At which biaxial strain in the (010) plane does the in-plane stress of Pt3IrSi4 (Pm) come to -3.114 GPa? The tolerance is 0.600 GPa. To answer this, I ran PBE calculations in CP2K. Results can be computed for -2.4, -1.2, +1.2 and +2.4 %, but not for any other setting.

At +1.2 %, the first run gives 2.984 GPa. So far the result is too high. Since more stretching needs more tensile stress, the next setting should be -2.4 %. The run with -2.4 % gives -6.584 GPa. I drew a straight line through the last two results. It meets the target at about -1.1 %. The nearest setting is -1.2 %, which gives -3.114 GPa. The target of -3.114 GPa is met within the tolerance. The search took three runs.